## A target surface energy among films with (11-20) faces

There are 11 candidates, all films with (11-20) faces. The goal is a surface energy of 0.926 J/m², with a tolerance of 0.080 J/m². Calculations use PET-OMat-S in UPET 0.3.1, one crystal at a time.

Known values of the mean nearest-neighbour distance, from earlier calculations, are as follows:

| candidate | crystal structure | film | mean nearest-neighbour distance (Å) |
|---|---|---|---|
| InBPN(11-20) | R3m | 8.5 Å | 1.77 |
| AlGa2SbP2(11-20) | P3m1 | 8.0 Å | 2.41 |
| MnZnTe2(11-20) | R3m | 8.7 Å | 2.65 |
| Na6SiTe(11-20) | P-6m2 | 5.3 Å | 3.01 |
| TaMoN2(11-20) | P6_3/mmc | 5.8 Å | 2.07 |
| NbN(11-20) | NiAs type | 7.5 Å | 2.13 |
| Hg2SeS(11-20) | P3m1 | 4.3 Å | 2.51 |
| InNiCu(11-20) | P3m1 | 4.3 Å | 2.56 |
| Ga5As3P2(11-20) | R3m | 4.0 Å | 2.37 |
| BN(11-20) | wurtzite | 3.8 Å | 1.46 |
| KScTeS(11-20) | R3m | 4.1 Å | 2.73 |

The choice is guided by earlier results for films with (11-20) faces. There, a larger mean nearest-neighbour distance usually means a lower surface energy.

The search starts with MnZnTe2(11-20). The result is 0.265 J/m². The result is too low. Next is Ga5As3P2(11-20), with a smaller mean nearest-neighbour distance (2.37 Å). It gives 0.480 J/m². A straight line through the last two results puts the target at a mean nearest-neighbour distance of about 1.79 Å. Of the remaining candidates, InBPN(11-20) comes nearest, at 1.77 Å. It gives 0.907 J/m². This crystal fits the requirement. No further candidates are needed.